# Locating a target change in volume per atom among cadmium-doped crystals

The aim was to find which of 11 cadmium-doped crystals has a change in volume per atom of 2.348 % to within 0.100 %. Candidates were calculated one after another with MACE at the MACE-MPA-0+D3(BJ) level. Below, the distance to the site's neighbours known from earlier calculations is tabulated for each of the candidates.

```
candidate    crystal structure                                                              defect  mean distance to neighbours (Å)
In2O3                     Ia-3                                          Cd-doped, cell of 40 atoms                            2.314
In2SeS                   P-6m2                                          Cd-doped, cell of 32 atoms                            2.686
Al2Ga3As5                  R3m                                          Cd-doped, cell of 30 atoms                            2.603
Sc3AlN4                   R-3m                                          Cd-doped, cell of 32 atoms                            2.283
Ga3InTe2Se2               P3m1                                          Cd-doped, cell of 32 atoms                            2.643
AlGaInP3                  P3m1                                          Cd-doped, cell of 36 atoms                            2.563
AlAgO2                  Pna2_1                                          Cd-doped, cell of 32 atoms                            2.157
GaIn3Se2S2                P3m1  Cd-doped, −3% biaxial strain in the (0001) plane, cell of 32 atoms                            2.647
YSc3Al2N6                   C2                                          Cd-doped, cell of 36 atoms                            2.359
Sc3AlGa2N6                P3m1                                          Cd-doped, cell of 36 atoms                            2.305
AlGa3In2N6                  Cm                                          Cd-doped, cell of 24 atoms                            2.216
```

Candidates were selected with the help of earlier results for cadmium-doped crystals, which show that a larger distance to the site's neighbours mostly coincides with a smaller change in volume per atom.

A value of 1.693 % was obtained for the first candidate, Cd-doped Al2Ga3As5. As the value was too low, Cd-doped YSc3Al2N6 was taken next because of its smaller distance to the site's neighbours of 2.359 Å. A value of 2.326 % was obtained. This crystal is therefore the one that was sought, and the search was ended.